Target: an electron affinity of 4.3 eV, within 0.1 eV. Candidates: 12 films with (11-20) faces. Method: LAK in VASP 6.6.1, one calculation per candidate. Structure relaxation was done separately, with PBE, ahead of the calculations reported here.

The table below shows each candidate's band gap, as found in earlier calculations.

| candidate | crystal structure | film | band gap (eV) |
|---|---|---|---|
| AlInP2(11-20) | R3m | 4.1 Å | 2.56 |
| Pb2TeSe(11-20) | R-3m | 9.0 Å | 1.37 |
| BiSb(11-20) | R3m | 4.5 Å | 0.15 |
| In2BiSb(11-20) | R3m | 9.5 Å | 0.61 |
| Al2BiAs(11-20) | P3m1 | 12.8 Å | 0.96 |
| GaAlP2(11-20) | R3m | 5.8 Å | 0.98 |
| In2PN(11-20) | P3m1 | 3.9 Å | 1.87 |
| SiGe2Sn(11-20) | R3m | 8.4 Å, H-capped | 1.45 |
| Al2GaSb3(11-20) | P3m1 | 8.8 Å | 1.08 |
| CsRbICl(11-20) | R3m | 5.1 Å | 4.26 |
| MgZnSe2(11-20) | R3m | 8.3 Å | 2.98 |
| NaYbS2(11-20) | R-3m | 7.8 Å | 3.16 |

Among films with (11-20) faces, a larger band gap has mostly gone with a smaller electron affinity in earlier results. That is used here to pick candidates.

The search opens with Al2BiAs(11-20), and the result is 3.5 eV. Since the value falls short, we turn to BiSb(11-20), with a smaller band gap of 0.15 eV. The result is 4.3 eV. This crystal fits the target, and the search ends here.